Which of 11 crystals that contain gallium reaches a maximum zone-centre phonon frequency without LO shift of 736 cm⁻¹, within 20 cm⁻¹? To answer this, the maximum zone-centre phonon frequency without LO shift is computed with r2SCAN+D4 in the unnamed plane-wave code for one candidate at a time. For each candidate, the volume per atom is known from previous calculations. The values are as follows.

| candidate | structure | volume per atom (Å³) |
|---|---|---|
| AlGaO3 | R-3 | 9.0 |
| GaS | P6_3/mmc | 21.6 |
| Ga2SiS | I-42d | 21.3 |
| LuGaO3 | R-3 | 11.4 |
| GaInN2 | P-4m2 | 13.2 |
| GaSe | P6_3/mmc | 24.7 |
| GaIn2Sb2P | P3m1 | 29.5 |
| Ga2Te5 | I4/m | 31.7 |
| Al4GaAsP4 | R3m | 20.7 |
| Ga3InAs4 | P-43m | 23.8 |
| Ga2BP3 | Imm2 | 16.9 |

Among crystals that contain gallium, earlier results show that those with a larger volume per atom mostly have a lower maximum zone-centre phonon frequency without LO shift. This guides the choice of the next candidate.

Beginning with Ga2BP3, the workflow obtains a maximum zone-centre phonon frequency without LO shift of 699 cm⁻¹. Since the result lies below the target, a crystal with a smaller volume per atom is taken next: GaInN2, at 13.2 Å³, which gives 637 cm⁻¹. For GaInN2 the value moved away from the target, which the rule of thumb did not predict. The volume per atom therefore does not decide the outcome alone, and the search continues. With the last result too low, AlGaO3 is chosen next for its smaller volume per atom of 9.0 Å³. Its calculation gives 738 cm⁻¹. The result matches the target of 736 cm⁻¹ within the tolerance, so the search stops with this crystal.